Strain along [010] under uniaxial stress as a route to a target volume per atom in CuAuSnBi (P2/m)

Which strain along [010] under uniaxial stress gives CuAuSnBi (P2/m) a volume per atom of 22.868 Å³, within 0.008 Å³, is determined here by calculations with PBE in Quantum ESPRESSO. Runs could be performed at -1.6, -0.8, 0, +0.8 and +1.6 % and at no other settings.

Starting at +0.8 %, the value obtained is 22.939 Å³. Here the value was too high, and stretching a crystal usually gives it more volume. The next setting chosen on that basis was 0 %, giving 22.905 Å³. On a straight line through the two latest results, the target falls at about -0.87 %, and the run at -0.8 %, the nearest available setting, gives 22.873 Å³. The result falls within the tolerance, which concluded the search.